We look for the thickness of a film with (11-20) faces that gives ZnCdO2 (P3m1) a mean nearest-neighbour distance of 1.976 Å, within 0.002 Å, using PBEsol calculations in the unnamed code. The settings that can be run are 5.1, 6.8, 8.4 and 10.1 Å, and nothing in between.

Starting at 6.8 Å, the result is 1.960 Å. Next, to find out which way to move from a value that is too low, we run at 10.1 Å: 1.980 Å.

Next comes 8.4 Å, between 6.8 Å and 10.1 Å, whose results lie on either side of the target. It gives 1.976 Å. With this, the result is within the tolerance and we stop after three runs.